This section searches 16 crystals that contain gallium for a crystal with a density of 5.43 g/cm³, allowing a deviation of 0.20 g/cm³. Calculations with PET-OMat-S in UPET are carried out for one candidate after another.

Each candidate's mean atomic mass is known beforehand and appears in the following table.

```json
[
  {"candidate": "AlGa2BN4 (Pm)", "mean atomic mass (u)": 29},
  {"candidate": "Al2GaB3N6 (Cm)", "mean atomic mass (u)": 20},
  {"candidate": "Sc2Zr4GaTe2 (Amm2)", "mean atomic mass (u)": 87},
  {"candidate": "V3Mn3Ga2N2 (P-4m2)", "mean atomic mass (u)": 49},
  {"candidate": "Ga2TeN (R-3m)", "mean atomic mass (u)": 70},
  {"candidate": "Al2Ga2AsP3 (Amm2)", "mean atomic mass (u)": 45},
  {"candidate": "Al2GaAsP2 (P3m1)", "mean atomic mass (u)": 43},
  {"candidate": "Ga2InN3 (P6_3mc)", "mean atomic mass (u)": 49},
  {"candidate": "GaIn4Sb5 (Cm)", "mean atomic mass (u)": 114},
  {"candidate": "GaInCuO4 (R3m)", "mean atomic mass (u)": 45},
  {"candidate": "Zr2GaBi (Amm2)", "mean atomic mass (u)": 115},
  {"candidate": "ZrGa8 (I4/mmm)", "mean atomic mass (u)": 72},
  {"candidate": "Sc7GaN8 (C2/m)", "mean atomic mass (u)": 31},
  {"candidate": "Ga5InN6 (P3m1)", "mean atomic mass (u)": 46},
  {"candidate": "Cr6GaPb (Pm-3)", "mean atomic mass (u)": 74},
  {"candidate": "Ti4ZnGaC2 (P-6m2)", "mean atomic mass (u)": 44}
]
```

The choice is guided by earlier results for crystals that contain gallium, in which a higher mean atomic mass was mostly accompanied by a higher density.

The first candidate is Zr2GaBi, whose density comes out as 8.54 g/cm³. This is too high, so the next candidate should have a lower mean atomic mass: Ga2TeN, with 70 u. It gives 6.57 g/cm³. Drawing a straight line through the two most recent results points to a mean atomic mass near 44 u. Among the crystals left, Ti4ZnGaC2, at 44 u, is nearest, and its result is 5.25 g/cm³. This is close enough to the target of 5.43 g/cm³, and the search among the crystals ends here.